Runs in the unnamed plane-wave code with PBE are used to find the biaxial strain in the plane normal to [001] at which the pressure of KMgF3 (cubic perovskite) comes to -2.27 GPa, to within 0.09 GPa. The choice is restricted to +0.6, +1.2, +1.8 and +3 %.

A first run is made at +0.6 %. It gives -0.52 GPa. +1.2 % is tried next because the value so far is too high and stretching a crystal lowers the pressure in it. The result is -1.01 GPa. On a linear estimate the target lies at about +2.74 %. The nearest setting that can be used is +3 %. It gives -2.31 GPa. This lies close enough to the target of -2.27 GPa, and the search stops after three runs.